### Matching a wanted ionisation energy among films with (11-20) faces

I had 11 films with (11-20) faces and wanted one with an ionisation energy of 5.8 eV, give or take 0.1 eV. Using PW91 in VASP 6.6.1, I calculated the ionisation energy for one candidate after another. All structures were first relaxed with PBE, and the calculations start from those.

Here is the band gap of each candidate, as found in earlier calculations.

```json
[
  {"candidate": "Ga2CS(11-20)", "crystal structure": "R3m", "film": "7.0 Å", "band gap (eV)": 1.0},
  {"candidate": "ZnCdTe2(11-20)", "crystal structure": "R3m", "film": "6.8 Å", "band gap (eV)": 1.6},
  {"candidate": "ZnCdO2(11-20)", "crystal structure": "R3m", "film": "6.9 Å", "band gap (eV)": 0.9},
  {"candidate": "Li2TaSbO6(11-20)", "crystal structure": "R-3", "film": "5.2 Å", "band gap (eV)": 2.5},
  {"candidate": "GaInSbAs(11-20)", "crystal structure": "R3m", "film": "6.6 Å", "band gap (eV)": 0.3},
  {"candidate": "CaCd2As2(11-20)", "crystal structure": "P-3m1", "film": "6.7 Å", "band gap (eV)": 0.2},
  {"candidate": "SnPb2Se2S(11-20)", "crystal structure": "P3m1", "film": "8.6 Å", "band gap (eV)": 1.0},
  {"candidate": "Si2Sn(11-20)", "crystal structure": "P3m1", "film": "8.3 Å, H-capped", "band gap (eV)": 1.2},
  {"candidate": "TiSiC2(11-20)", "crystal structure": "P3m1", "film": "8.0 Å", "band gap (eV)": 0.7},
  {"candidate": "Hg2PBr(11-20)", "crystal structure": "R3m", "film": "4.3 Å", "band gap (eV)": 2.0},
  {"candidate": "LiNbO3(11-20)", "crystal structure": "R3c", "film": "10.4 Å", "band gap (eV)": 3.1}
]
```

Earlier results for films with (11-20) faces show that those with a larger band gap mostly have a higher ionisation energy, and I used this to guide my choice.

I began with CaCd2As2(11-20) and got 4.4 eV. Falling short of the target, I turned to a crystal with a larger band gap, ZnCdTe2(11-20) at 1.6 eV. It gives 5.3 eV. Drawing a straight line through the last two results, I expect the target near a band gap of 2.4 eV. The closest candidate left is Li2TaSbO6(11-20), at 2.5 eV, which gives 6.7 eV. A straight line through the last two results puts the target at a band gap of about 1.9 eV. Of the remaining candidates, Hg2PBr(11-20) comes nearest (2.0 eV), and it gives 5.9 eV. That value is what I was looking for, so the search ends with this crystal.